## Searching crystals that contain gallium for a target heat capacity at 300 K

Among 13 crystals that contain gallium, we look for a heat capacity at 300 K of 22.50 J/(K·mol of atoms) within 0.20 J/(K·mol of atoms), computing each candidate with PBEsol in Quantum ESPRESSO. The mean atomic mass is already known for every candidate. The table lists it:

| candidate | structure | mean atomic mass (u) |
|---|---|---|
| LiGa2Ru | Heusler | 61.9 |
| GaCuO2 | R-3m | 41.3 |
| GaSb | zinc blende | 95.7 |
| TaGaCu2 | Heusler | 94.4 |
| GaAlP2 | P-4m2 | 39.7 |
| Sc3GaN4 | I4/mmm | 32.6 |
| Sc2GaN3 | I4/mmm | 33.6 |
| GaIn2N3 | P-3m1 | 56.9 |
| GaAlN2 | I-42d | 31.2 |
| GaAl3As4 | P-43m | 56.3 |
| HfGaNi2 | Heusler | 91.4 |
| Ga2CdSe4 | I-4 | 81.1 |
| GaInAs2 | P-4m2 | 83.6 |

The choice follows a trend seen in earlier results for crystals that contain gallium. Those with a higher mean atomic mass mostly also have a higher heat capacity at 300 K. We start with TaGaCu2. The calculation gives 24.82 J/(K·mol of atoms). To lower the result, we pick Ga2CdSe4, whose mean atomic mass is lower at 81.1 u. The calculation gives 23.80 J/(K·mol of atoms). The last two results define a line that meets the target at a mean atomic mass of roughly 64.1 u. We choose LiGa2Ru, with 61.9 u, and get 23.23 J/(K·mol of atoms). A straight line through the last two results puts the target at a mean atomic mass of about 37.3 u. Among the remaining candidates GaAlP2 comes nearest (39.7 u), and it gives 21.25 J/(K·mol of atoms). A straight line through the two latest results points to a mean atomic mass near 53.7 u. Of the candidates left, GaAl3As4 (56.3 u) fits best. It gives 22.41 J/(K·mol of atoms). This crystal is the one the search looks for, and the search ends after five runs.